The elastic constant C12 should be 73.86 GPa, within 5.00 GPa. Candidates: 10 crystals of space group P4mm, calculated in turn with SevenNet-l3i5 in SevenNet. Each candidate's volume per atom is already known from earlier calculations, as listed below.

```
candidate	volume per atom (Å³)
Ti3NbCN3	10.141
AlCoAgPt	14.241
Sr2HfTiO6	13.383
Pd3IrSi4	14.518
Fe2Ag3Pd3	15.472
HfNi2PdGe2	14.882
VAlSi2S2	14.628
HfTi2Pb3O9	14.158
Al3NiPtIr	13.637
TiPbTeO2	20.069
```

Earlier results for crystals of space group P4mm show that those with a larger volume per atom mostly have a lower elastic constant C12. This guides the choice of the next candidate. AlCoAgPt is calculated first and gives 153.17 GPa. To bring the value down, Fe2Ag3Pd3 is chosen for its larger volume per atom (15.472 Å³). Result: 101.07 GPa. The result is too high. Moving to a larger volume per atom, TiPbTeO2 at 20.069 Å³ gives 69.08 GPa. This crystal is the one that was looked for, and the search ends.